### The band gap of MgCdS2 (P3m1) as a function of the strain along [11-20] under uniaxial stress

Using FLEUR with LDA (VWN), we search for the strain along [11-20] under uniaxial stress at which the band gap of MgCdS2 (P3m1) equals 1.736 eV to within 0.005 eV. We take the crystal structures as relaxed earlier with PBEsol. Only the following settings can be computed: -3, -2, -1 and 0 %.

The first run, at −3 %, gives 1.666 eV.

Since the first run sat at an extreme setting and gave too low a value, only one direction is left to search. The next run used −2 %. It gave 1.704 eV.

By a linear estimate through the last two runs, the target lies near −1.2 %. The run at −1 %, the nearest available setting, gives 1.738 eV.

Since this falls within the tolerance, the search ends after three runs.